At what strain along [1-100] under uniaxial stress does the transverse strain of MgZn2Cd3S6 (P3m1) come to 0.209 %, within 0.050 %? This is answered by calculations with PBE, carried out in GPAW. Calculations exist at -1.5, -0.75, +0.75 and +1.5 %. Settings in between were not run.

Starting at +1.5 %, the calculation gives -0.488 %. So far the value is too low. It is known that a crystal that is stretched in one direction usually shrinks across it. This points to +0.75 % as the next setting, and the run there gives -0.250 %. From a straight line through the last two points, the target lies at about -0.70 %. The run at -0.75 %, which is closest to that, gives 0.230 %. That lies close enough to the target of 0.209 %, so no further runs are needed.